Which of the crystals of space group I4/mmm has the wanted Fermi velocity

This page tracks a search among 11 crystals of space group I4/mmm. The goal is a Fermi velocity of 12.314 ×10⁵ m/s, give or take 0.400 ×10⁵ m/s. Candidates are calculated one by one with rev-vdW-DF2 in VASP.

The volume per atom of every candidate is already known from earlier calculations. Here they are.

```
candidate	volume per atom (Å³)
Br	28.33
Cu2AgAu	14.59
AuF	15.89
I	37.92
TiGe3	17.30
Cl	22.49
CuF	11.92
Pt2Sn	19.45
FeNi2	10.87
AgF	15.56
TaAl3	15.80
```

For crystals of space group I4/mmm, earlier results link volume per atom and Fermi velocity. A larger volume per atom usually means a higher Fermi velocity. The choice follows that link. We start with Cl. The result is 11.199 ×10⁵ m/s. Below target. The next choice is Br, with a larger volume per atom of 28.33 Å³. Its result is 12.224 ×10⁵ m/s. This is the crystal the search was after. It took two runs to find it.